To find which of 13 crystals of four elements reaches a volume per atom of 12.3 Å³, to within 0.4 Å³, the candidates go through PBE+U calculations in VASP one at a time.

The following table lists the known mean atomic mass of each candidate.

| candidate | structure | mean atomic mass (u) |
|---|---|---|
| KHf2CoF11 | C2/m | 44 |
| Ba4Sc2Ni2O9 | Fmmm | 53 |
| Ca2FeMoO6 | P2_1/c | 33 |
| MnB2O4F | P3_2 | 20 |
| SrTa2Fe2O9 | Cmc2_1 | 50 |
| Li2Mn3CoO8 | C2/m | 26 |
| Cr2Tl2As2O7 | P1 | 60 |
| Pr2VFeO6 | P2_1/c | 48 |
| CsFeTe2O6 | P6_3mc | 54 |
| Li3TiCr3O8 | C2/m | 24 |
| TlFeNiF6 | C2/c | 48 |
| GdFe6Os4Mo2 | Immm | 111 |
| K4MgNi3F12 | Im-3m | 29 |

Earlier results for crystals of four elements show that those with a higher mean atomic mass mostly have a larger volume per atom. This guides the choice of the next candidate. The first candidate is SrTa2Fe2O9, with a volume per atom of 14.8 Å³. The result is too high. Aiming lower, we pick a candidate with a lower mean atomic mass, namely Ca2FeMoO6 with 33 u, and obtain 12.1 Å³. That is close enough to the target to end the search, after two runs, with this crystal.